My goal was a strain normal to the plane of 2.254 % for GaN (wurtzite), within 0.200 %, by adjusting the biaxial strain in the (11-20) plane. I did the calculations in LAMMPS at the Stillinger-Weber level. Runs are possible only at -3, -1.5, +1.5 and +3 %.

At -1.5 %, the first result was 1.144 %. The value so far was too low. Since a crystal that is stretched in a plane usually gets thinner across it, I knew which side to go to, and the next run at -3 % gave 2.361 %. That falls within the tolerance, so I did not need further runs. It took two runs in all.